## Screening of crystals of space group Pmm2 that contain palladium for volume per atom

The task is to identify which of 8 crystals of space group Pmm2 that contain palladium has a volume per atom of 18.0 Å³, within 0.2 Å³. The volume per atom is calculated for one candidate at a time with PBE in the unnamed plane-wave code.

For all candidates, the mean atomic mass is available in advance, as given in the following table.

| candidate | mean atomic mass (u) |
|---|---|
| CuPd5Sn2 | 104 |
| In4Ni6CuPd | 82 |
| Mg3Al2Pd3 | 56 |
| Co2PdRuSi8 | 46 |
| Pd2SiGe | 78 |
| Co5Pd3Si2Ge2 | 68 |
| Mg2Cd4PdPt | 100 |
| In3Au2Pd2Sn | 134 |

Among crystals of space group Pmm2 that contain palladium, a higher mean atomic mass has in earlier results mostly gone with a larger volume per atom. The choice of candidates is guided accordingly.

The search begins with Co5Pd3Si2Ge2. Its volume per atom is calculated as 12.6 Å³. Since the result falls short of the target, the next candidate should have a higher mean atomic mass. This is In3Au2Pd2Sn (134 u), which gives 20.6 Å³. The linear estimate based on the last two results corresponds to a mean atomic mass of approximately 113 u. The next candidate is therefore CuPd5Sn2, with 104 u, which gives 16.1 Å³. After three runs, no untried candidate lies within the expected range of mean atomic mass, which runs from 104 u to 134 u. The nearest value recorded was 16.1 Å³, for CuPd5Sn2. The search therefore ends here without a result.